# Search over share of Ga replaced by Al for a prescribed lattice parameter b of Ga3InAs3P (Pm)

The aim here is to find the share of Ga replaced by Al for which Ga3InAs3P (Pm) has a lattice parameter b of 4.0361 Å, to within 0.0006 Å. Calculations were carried out with Quantum ESPRESSO at the PBEsol level. Runs are available at 0, 33.3, 66.7 and 100 % and at no other settings.

The first run, at 66.7 %, gives 4.0397 Å. The value is too high. A further run at 0 % was needed to determine the direction of the trend, and gives 4.0307 Å. A straight line through the last two runs reaches the target at about 40 %. The nearest available setting is 33.3 %, which gives 4.0360 Å. This lies within the tolerance, and the search ends here.

The table below lists all the calculations described above in the order in which they were carried out.

\begin{tabular}{lr}
\hline
share replaced (\%) & b (Å) \\
\hline
66.7 & 4.0397 \\
0 & 4.0307 \\
33.3 & 4.0360 \\
\hline
\end{tabular}